Data on gallium-doped crystals that contain oxygen: selection by substitution energy

A crystal with a substitution energy of 5.138 eV, to within 0.200 eV, is to be found among 10 gallium-doped crystals that contain oxygen. Each candidate is calculated in turn with PET-OMat-S in UPET 0.3.1. The change in volume per atom of each candidate, known from earlier calculations, is listed in the following table.

<table>
<tr><th>candidate</th><th>crystal structure</th><th>defect</th><th>change in volume (%)</th></tr>
<tr><td>Mg3Zn2CdO6</td><td>P31m</td><td>Ga-doped, cell of 36 atoms</td><td>0.20</td></tr>
<tr><td>Na2MgC2O6</td><td>R-3</td><td>Ga-doped, cell of 44 atoms</td><td>4.89</td></tr>
<tr><td>ZrHfGe2O8</td><td>I-4</td><td>Ga-doped, cell of 24 atoms</td><td>1.01</td></tr>
<tr><td>Cd2SiGeO6</td><td>R3</td><td>Ga-doped, cell of 40 atoms</td><td>1.64</td></tr>
<tr><td>AlPO4</td><td>I-4</td><td>Ga-doped, cell of 30 atoms</td><td>−0.73</td></tr>
<tr><td>ZrSiO4</td><td>I4_1/amd</td><td>Ga-doped, cell of 36 atoms</td><td>2.10</td></tr>
<tr><td>Ti2ZnCdO6</td><td>R3</td><td>Ga-doped, cell of 40 atoms</td><td>−0.90</td></tr>
<tr><td>Zn3CdSO3</td><td>Pm</td><td>Ga-doped, +1.5% biaxial strain in the (001) plane, cell of 32 atoms</td><td>−1.69</td></tr>
<tr><td>Zn3CdO4</td><td>P3m1</td><td>Ga-doped, cell of 32 atoms</td><td>0.33</td></tr>
<tr><td>BaGeB2O6</td><td>R-3</td><td>Ga-doped, cell of 70 atoms</td><td>0.46</td></tr>
</table>

Among gallium-doped crystals that contain oxygen, a larger change in volume per atom has mostly been found together with a higher substitution energy in earlier results, and the selection was guided accordingly.

For the first candidate, Ga-doped Ti2ZnCdO6, a value of −0.228 eV is found. A crystal with a larger change in volume per atom is required, as the last value is too low. Ga-doped ZrSiO4, whose change in volume per atom is 2.10 %, yields 5.263 eV. The target of 5.138 eV is matched within the tolerance by this crystal, and the search was closed after two runs.